**The band gap of SiGe7 (Amm2) as a function of shear strain between [100] and [010]**

For SiGe7 (Amm2), the band gap depends on the shear strain between [100] and [010]. We look for the setting that gives 0.26 eV, within 0.01 eV, using r2SCAN in VASP. The atomic positions and cell shapes had already been relaxed with PBE. The present calculations start from those structures. Only a fixed set of settings can be run: 0, +1.2, +2.4 and +3.6 %.

The search begins at 0 %, and this run gives 0.35 eV.

The first setting tried was the outermost one available. The value it produced was too high. Only one direction is left open. The next run uses +1.2 % and returns 0.32 eV.

Drawing a straight line through the last two results, we expect the target near +3.6 %. We run at +3.6 %, the closest setting available, and obtain 0.21 eV.

A straight line through the last two runs reaches the target at about +2.5 %. The nearest available setting is +2.4 %, which gives 0.26 eV.

The run at +2.4 % gives 0.26 eV, which is close enough to 0.26 eV. The search ends after four runs.